At which share of Sb replaced by Bi does the density of Cs3Sb (Fm-3m) come to 4.50 g/cm³, within 0.02 g/cm³? Runs with LAK in VASP were made to find out. The set of settings was fixed in advance at 0, 25, 50, 75 and 100 %, so runs could be made at these values only.

The search began at 100 %, which gave 4.69 g/cm³. With the first run already at the end of the available settings and its result too high, only one side was left to search. The run at 75 % followed and gave 4.60 g/cm³. From the last two runs, a linear estimate pointed to about 47 %. At 50 %, the nearest setting available, the result was 4.50 g/cm³. This was within the tolerance, and the search ended after three runs.